# Search over volume per atom for a target pressure in Se (diamond)

At which volume per atom does the pressure of Se (diamond) come to 5.3 GPa, within 0.4 GPa? Calculations with BLYP in the unnamed code give the answer. Results can be looked up for the settings 30.109, 32.848, 34.216 and 38.322 Å³, but not for any intermediate setting.

The first run, at 38.322 Å³, gives −2.9 GPa. We know that a smaller volume means a higher pressure. With the value too low, the next run uses 34.216 Å³ and gives 0.0 GPa. Right direction, not far enough. The next run is at 30.109 Å³, which gives 5.5 GPa. This is within the tolerance, so the search stops here. Between the runs, the value should pass exactly 5.3 GPa at about 30.26 Å³, judging by interpolation.